The aim is to identify, among 8 crystals that contain nitrogen, a crystal with a band gap within 0.10 eV of 3.53 eV. The band gap is obtained with r2SCAN in GPAW 26.7.0 for a single candidate at a time. The candidates, together with their known mean atomic mass, are as follows:

| candidate | structure | mean atomic mass (u) |
|---|---|---|
| CaCN2 | R-3m | 20 |
| Hf6CN5 | C2/m | 96 |
| Hf2NbVN4 | Cm | 70 |
| TiBN2Cl | I-4m2 | 24 |
| Na4PC4N3 | Fmm2 | 18 |
| ZrMoN2 | P-3m1 | 54 |
| Mg3Si2GeN6 | P31m | 24 |
| Al6SbN5 | Cm | 29 |

Earlier results for crystals that contain nitrogen show that those with a higher mean atomic mass mostly have a smaller band gap. This guides the choice of candidates. The first candidate is Mg3Si2GeN6, for which the band gap comes out as 1.47 eV. A lower mean atomic mass is called for, as the last value was too low. For Na4PC4N3, with a mean atomic mass of 18 u, the calculation gives 3.58 eV. Since this result is within the tolerance, the crystal in question is the one looked for.